The task is to find, among 12 crystals that contain silicon, a crystal with a minimum direct gap of 5.0 eV to within 0.2 eV. Each candidate is calculated in turn with HSEsol in VASP 6.6.1. All structures had previously been relaxed with PBEsol, a different method from the one used for the properties. The table below gives the known mean atomic mass of each candidate.

| candidate | structure | mean atomic mass (u) |
|---|---|---|
| SnSiO4 | P-42_1m | 35 |
| Si2Ge | Cm | 43 |
| Si2Ge3Sn | Imm2 | 65 |
| ZrSiGePbO8 | P2 | 44 |
| ZrHfSi2O8 | P-4m2 | 38 |
| SiGe3 | P6_3mc | 61 |
| ZnSiBi2O6 | R3 | 61 |
| SiGeSnPbO8 | P2 | 46 |
| HfSi3O8 | Cmmm | 33 |
| NaScSi2O6 | C2/c | 22 |
| Si3Ge | P-4m2 | 39 |
| Si2Ge | C2/m | 43 |

Previous results for crystals that contain silicon suggest that their minimum direct gap mostly falls as the mean atomic mass rises, being smaller where the mean atomic mass is higher. This relation guided which candidates were tried.

For the first candidate, ZnSiBi2O6, the calculation gives 4.3 eV. The result is below the target, so SiGeSnPbO8, with a lower mean atomic mass of 46 u, is calculated next and gives 2.6 eV. Against the rule of thumb, the step to SiGeSnPbO8 moved the result away from the target. The mean atomic mass is therefore not all that matters, and we carry on. With the result too low, the search moves to HfSi3O8, whose mean atomic mass of 33 u is lower, and obtains 5.0 eV. This is the crystal that was sought, and the search ends here.